Minimum direct gap of BN (P6_3/mmc) as a function of biaxial strain in the plane normal to [001]

Which biaxial strain in the plane normal to [001] brings the minimum direct gap of BN (P6_3/mmc) to 4.72 eV? We accept results within 0.01 eV. Each run is done with the unnamed plane-wave code at the PBEsol level. Runs are only possible at -3, -2.4, -1.8, -1.2, -0.6 and 0 %.

Run 1 is at -1.8 % and gives 4.63 eV. This is too low. One run does not show which way to go, so we try -0.6 % next. It gives 4.54 eV. From a linear estimate, the target lies at about -3.00 %. We pick -3 %, the nearest available setting, and get 4.72 eV. This matches 4.72 eV within the tolerance. No further runs are needed.